# Adjusting the share of S replaced by Te to set the entropy at 298 K of BaS (rock salt)

We seek the share of S replaced by Te at which BaS (rock salt) has an entropy at 298 K of 50 J/(K·mol of atoms), to within 1 J/(K·mol of atoms), and determine it with PBEsol calculations in VASP. Calculations are available only at the following settings: 0, 25, 50 and 100 %.

The search starts at 25 %, where the calculation gives 44 J/(K·mol of atoms). The result falls short of the target. One run cannot show the direction, so we try 50 % as well and obtain 47 J/(K·mol of atoms).

The direction was right but the distance too small. The next run, at 100 %, gives 50 J/(K·mol of atoms). The result meets the target of 50 J/(K·mol of atoms) within the tolerance, which ends the search after three runs.

The table below lists every run described above, in the order in which it was made.

```
share replaced (%)	entropy at 298 K (J/(K·mol of atoms))
25	44
50	47
100	50
```